Band gap across crystals that contain titanium: a targeted search

Target: a band gap of 0.944 eV ± 0.100 eV. Candidates: 12 crystals that contain titanium. Method: vdW-DF-cx, SIESTA 5.4.2, one candidate per run. Earlier calculations give the following values of formation energy for the candidates.

| candidate | formation energy (eV/atom) |
|---|---|
| RbTiCuN2 (P-4m2) | -0.85 |
| ZrTiSn2Te8 (P2/m) | -0.44 |
| TiMnBr2O2 (Pmm2) | -2.05 |
| Li4ZrTiO6 (C2) | -2.98 |
| TiPtTe2S2 (P2/m) | -0.76 |
| TiVSi2 (Cmmm) | -0.46 |
| TiCdCl2O2 (Pmm2) | -2.06 |
| ZrHfTiSiO8 (Pmm2) | -3.24 |
| Ba2HfTiO6 (Fm-3m) | -3.67 |
| Ti3Cu4W (I4mm) | -0.03 |
| TiNbSi2 (Cmmm) | -0.48 |
| TiSnF8 (Cmmm) | -2.92 |

The choice is guided by earlier results for crystals that contain titanium: in most of them, a higher formation energy is accompanied by a smaller band gap.

TiVSi2 is calculated first, giving a band gap of 0.000 eV.

Below target. Next: RbTiCuN2, lower formation energy (-0.85 eV/atom). Result: 1.003 eV.

The crystal sought has thus been found, and the search is complete.